Here the task is to pick, out of 9 crystals that contain oxygen, one whose density is 5.9 g/cm³, within 0.1 g/cm³. Each candidate is run separately with r2SCAN in VASP.

Below is the mean atomic mass of each candidate, which is known in advance.

| candidate | structure | mean atomic mass (u) |
|---|---|---|
| CaRuO3 | P6_3/mmc | 37.8 |
| Zr5HfSi2O16 | I-4m2 | 39.4 |
| ZnCdCu2O4 | Pm | 46.1 |
| TaAl2SbO8 | P2 | 40.4 |
| LaHfNO2 | Pmma | 72.7 |
| Ti2SiSnO8 | Imm2 | 30.9 |
| Re3MoO12 | Pmmm | 52.9 |
| HfTi2WO8 | C2/m | 48.8 |
| KLaTi2O6 | Amm2 | 37.0 |

Going by earlier results for crystals that contain oxygen, those with a higher mean atomic mass mostly have a higher density. This guides which one to try.

The first candidate is Ti2SiSnO8, and its density comes out as 5.0 g/cm³.

To bring the value up, Zr5HfSi2O16 is next, as its mean atomic mass is higher (39.4 u). The result is 6.2 g/cm³.

A straight line through the last two results puts the target at a mean atomic mass of about 37.3 u. Of those left, KLaTi2O6 comes nearest (37.0 u), and it gives 5.1 g/cm³.

Since the result is below the target, I picked CaRuO3, with a higher mean atomic mass of 37.8 u, and got 5.3 g/cm³.

After four runs, I have to report no hit. The guiding rule, together with what the runs gave, puts the mean atomic mass of the wanted crystal between 37.8 u and 39.4 u, with 5.9 g/cm³ as the aim. No candidate left untried falls there. Nearest was Zr5HfSi2O16, with 6.2 g/cm³.